In this part I wanted to find out at which thickness of a hydrogen-capped film with (111) faces the band gap of Si (diamond) reaches 0.877 eV, within 0.030 eV. To answer this I ran calculations with PBEsol in VASP. My calculations are limited to the settings 6.3, 9.4, 12.5 and 15.7 Å.

For a starting point I chose 9.4 Å. This gave 1.000 eV. With the value too high and only one point so far, I needed a second run to see the trend. At 15.7 Å I got 0.770 eV. Since the results at 9.4 Å and 15.7 Å were on either side of the target, my next run was at 12.5 Å, in between. The result was 0.856 eV. The result is within the tolerance, which ended the search after three runs.